Which of these 13 single layers has an ionisation energy of 6.633 eV, within 0.090 eV? To answer that, the candidates were calculated one at a time with LAK in VASP. The table below lists the band gap for each candidate, as known from earlier calculations.

| candidate | band gap (eV) |
|---|---|
| Zr2SeS3 | 1.468 |
| Sc2Ge2S5 | 1.574 |
| MoTe2 | 1.102 |
| InS | 2.161 |
| InSe | 1.837 |
| Sb2Se3 | 0.934 |
| SrBiTe2F | 0.832 |
| AlS | 2.350 |
| LiIO4 | 3.419 |
| CoCl2 | 1.780 |
| BSb | 0.294 |
| Bi2S3 | 1.668 |
| W3MoTe8 | 1.103 |

Among single layers, a larger band gap has mostly gone with a higher ionisation energy in earlier results. I used that to guide the choice.

1. The first candidate is W3MoTe8, and its ionisation energy comes out at 4.761 eV.
2. Too low, so the next choice is a crystal whose band gap is larger. That is InS, at 2.161 eV, and it comes out at 6.611 eV.

This is close enough to the target of 6.633 eV, so the search ends here, after two runs.